**Finding the pressure that gives Nb2VN3 (Immm) a chosen maximum atomic spin moment**

For Nb2VN3 (Immm), the question is which pressure gives a maximum atomic spin moment of 0.87 μB within 0.01 μB. It is answered with PBEsol calculations, run in VASP. The choice is limited to 0, 1.5, 3 and 4.5 GPa, since these are the only settings at which runs can be made.

The result of the first run, at 4.5 GPa, is 0.81 μB. A result below the target from the first run, made at an extreme setting, leaves only one side of the range to explore. The search therefore moves to 3 GPa, where the value is 0.84 μB. A linear estimate from the last two results places the target near 1.5 GPa, so the next run is at 1.5 GPa, the closest setting. It gives 0.87 μB. The target, 0.87 μB, is reached within the tolerance, so the search ends.